For BP (wurtzite), the pressure is sought at which the lattice parameter a equals 3.206 Å, within 0.003 Å. Calculations with GFN1-xTB, carried out in tblite 0.8.0, provide the answer. Calculations can be performed only at the following settings: 0, 2.5, 5, 7.5 and 10 GPa.

A first calculation at 10 GPa yields 3.161 Å.

The next run uses 7.5 GPa and gives 3.175 Å. This setting was chosen because the value so far was too low, and pressure usually shortens the lattice parameters.

On a linear estimate from the preceding two runs, the target should be met near 2.0 GPa. The next run is at 2.5 GPa, the nearest setting available, and gives 3.204 Å.

This value lies within the tolerance, so no further runs are needed.

For reference, every run is collected below in the order of execution.

| pressure (GPa) | a (Å) |
|---|---|
| 10 | 3.161 |
| 7.5 | 3.175 |
| 2.5 | 3.204 |